Aim: find the biaxial strain in the (11-20) plane at which Cu (hcp) has a volume per atom of 11.13 Å³, within 0.03 Å³. Method: PBEsol, run in VASP. Calculations are limited to -2.4, -1.2, 0, +1.2 and +2.4 %.

First run at 0 %: the result is 11.36 Å³. So far the result is too high. It is known that stretching a crystal usually gives it more volume. The search therefore moves to −2.4 %, which gives 11.13 Å³. That meets the target of 11.13 Å³ within the tolerance, so no further runs are needed.